The question here is at which strain along [0001] under uniaxial stress the mean nearest-neighbour distance of SiGe3 (P-6m2) reaches 2.3884 Å, within 0.0020 Å, and calculations with LDA in VASP 6.6.1 are used to answer it. Only the settings -3, -1.5, 0, +1.5 and +3 % are open to calculation, which means that the value in question has to be located within this fixed set.

The first run, at 0 %, gives 2.4010 Å.

It is known that stretching a crystal usually moves its atoms apart. With the current value too high, this fixes the side on which the search must continue, and the run with -1.5 % returned 2.3889 Å. The value is within the tolerance, so the search stops at this point.